To find which of 14 gold-doped crystals comes within 0.100 % of a change in volume per atom of 0.635 %, I ran PBE in the unnamed plane-wave code for one candidate at a time. Earlier calculations already give the distance to the site's neighbours of every candidate. They are listed below.

```
candidate,crystal structure,defect,mean distance to neighbours (Å)
Mg6InAg,P4/mmm,"Au-doped, cell of 32 atoms",3.099
Zn2Al3InO8,Cm,"Au-doped, cell of 28 atoms",2.222
AlNi,R-3m,"Au-doped, +1.6% biaxial strain in the (0001) plane, cell of 32 atoms",2.717
Co3Ni2Si10,C2/m,"Au-doped, cell of 30 atoms",2.531
Ni2PdPtSi4,Pm,"Au-doped, cell of 32 atoms",2.647
MgBe8CdCu2,P-4m2,"Au-doped, cell of 48 atoms",2.679
ZnAgPt2,P4/mmm,"Au-doped, cell of 32 atoms",2.889
PtIr7,C2/m,"Au-doped, cell of 32 atoms",2.785
Pd3Ru3Re2,C2/m,"Au-doped, cell of 32 atoms",2.798
Ru,fcc,"Au-doped, cell of 27 atoms",2.762
Rb2MnS2,Ibam,"Au-doped, cell of 30 atoms",2.788
MgHfSi2O7,C2,"Au-doped, cell of 44 atoms",2.445
Co3IrSi4,R3,"Au-doped, cell of 32 atoms",2.658
SrAl2GaSi,P-3m1,"Au-doped, cell of 40 atoms",2.596
```

For gold-doped crystals, earlier results show a smaller change in volume per atom mostly in those with a larger distance to the site's neighbours. The search follows this.

The search begins with Au-doped ZnAgPt2, whose change in volume per atom is 0.040 %.

Too low. I moved to a smaller distance to the site's neighbours with Au-doped Rb2MnS2 (2.788 Å), which gives 2.554 %.

A linear estimate through the last two results puts the distance to the site's neighbours at about 2.865 Å. The nearest remaining crystal, Au-doped Pd3Ru3Re2 at 2.798 Å, gives 0.753 %.

The search is finished without a match. Going by the results so far and the rule that guided the search, the distance to the site's neighbours of the wanted crystal should lie between 2.798 Å and 2.889 Å, and none of the untried candidates lies in that range. The closest result was that of Au-doped Pd3Ru3Re2, at 0.753 %. This took three runs in total.